The question for HgPI2N (Amm2) is this: at which pressure does its change in volume per atom come to -7.6 %, within 0.5 %? Calculations with rev-vdW-DF2 in VASP 6.6.1 will tell us. Here the choice is limited: a run can be performed at 1, 2, 3 and 4 GPa, and at no other setting.

The first run, at 4 GPa, gives -18.4 %. The first run was made at one end of the range of settings, and its value came out too low. Only settings on one side of it are left to try, so we turn next to 3 GPa, which gives -15.7 %. That step moved the right way yet fell short, so the next run is at 1 GPa, further along, and it yields -7.6 %. This meets the target of -7.6 % within the tolerance, which brings the search to an end.